### Finding the pressure that gives YNbO4 (Cmmm) a target volume per atom

The aim of this search is to find the pressure at which the volume per atom of YNbO4 (Cmmm) reaches 12.859 Å³, within 0.040 Å³. Each run is a MACE-MPA-0 calculation in MACE. Calculations are possible at 0, 3, 6 and 12 GPa. Settings in between these values are not covered.

Starting at 0 GPa, the calculation returns 13.763 Å³. The next setting follows from the fact that pressure lowers the volume per atom. Since the value so far is too high, the run is made at 6 GPa, and the result is 13.275 Å³.

From the last two runs, a linear estimate puts the target at about 11.1 GPa. The run is made at 12 GPa, the nearest available setting, and gives 12.873 Å³. This result is within the tolerance, so the search ends here.